We want to find, among 12 films with (010) faces, one whose ionisation energy is 8.0 eV to within 0.2 eV. Each candidate is calculated in turn with LDA in VASP 6.6.1. The geometries were taken from an earlier relaxation with PBE.

We start from the band gap of each candidate, which earlier calculations provide, as shown in the following table.

\begin{tabular}{lrrr}
\hline
candidate & crystal structure & film & band gap (eV) \\
\hline
YScInN3(010) & – & 7 Å, Y at the surface & 1.103 \\
MgSn2O3(010) & P2\_1/m & 8.0 Å & 1.397 \\
Sn2Sb2Se5(010) & Cm & 8.9 Å & 0.193 \\
Bi2Sb2Te3Se3(010) & Cm & 8.4 Å & 0.807 \\
Ba2Sn(010) & Pnma & 11.4 Å & 0.182 \\
GeSnO4(010) & Cmmm & 6.6 Å & 1.184 \\
InAlN2(010) & Pmc2\_1 & 5.8 Å & 1.085 \\
HfTiO4(010) & P2\_1/c & 9.5 Å & 2.826 \\
Ge2N2O(010) & Cmc2\_1 & 8.8 Å & 1.594 \\
YSc3In3Bi2N9(010) & – & 7 Å, Bi at the surface & 0.592 \\
Zn2CdSe2S(010) & Cm & 8.1 Å & 1.616 \\
Ge2SnTe3(010) & Cm & 4.3 Å & 0.578 \\
\hline
\end{tabular}

For films with (010) faces, earlier results suggest that the band gap and the ionisation energy mostly rise together, so those with a larger band gap tend to have a higher ionisation energy. This guides the choice.

The search begins with YSc3In3Bi2N9(010), at 4.0 eV.

Because the result is too low, we choose HfTiO4(010) next, whose band gap of 2.826 eV is larger. Its value is 7.9 eV.

This crystal therefore fulfils the search, which ends after two runs.